Among 14 crystals of three elements, I looked for one with a volume per atom of 11.255 Å³ to within 0.400 Å³. The calculations were done with LDA in SIESTA, one candidate at a time. Here are the candidates with their mean atomic masses, which are known in advance:

```
candidate,structure,mean atomic mass (u)
Ta2Nb3P5,R-3m,79.55
Si4GeC,C222_1,32.83
TiAlCu2,Heusler,50.49
Al2CoRu,Heusler,53.49
ScAlO3,R3c,23.99
Mn2TlS2,I4/mmm,75.68
MgZnAu6,P4/mmm,158.94
HfTiO4,I4_1md,48.39
CaHgO2,R-3m,68.17
HfNbN,P4/nmm,95.13
InNiSn2,P-6m2,102.73
ZnWO4,P2/c,52.20
SnPbP2,P3m1,96.96
In2Ni2Au,P3m1,108.80
```

What helps here is that, for crystals of three elements, earlier results show a higher mean atomic mass mostly going with a larger volume per atom. I picked candidates on that basis.

1. The first candidate was In2Ni2Au, with a volume per atom of 16.248 Å³.
2. The value is too high, so the next choice was Ta2Nb3P5, whose mean atomic mass is lower at 79.55 u. It came out at 15.585 Å³.
3. Too high, so the search moved to a lower mean atomic mass. The next candidate, HfTiO4 with 48.39 u, gave 11.077 Å³.

Since that is close enough to 11.255 Å³, this crystal is the one the search was meant to find, and the search ends after three runs.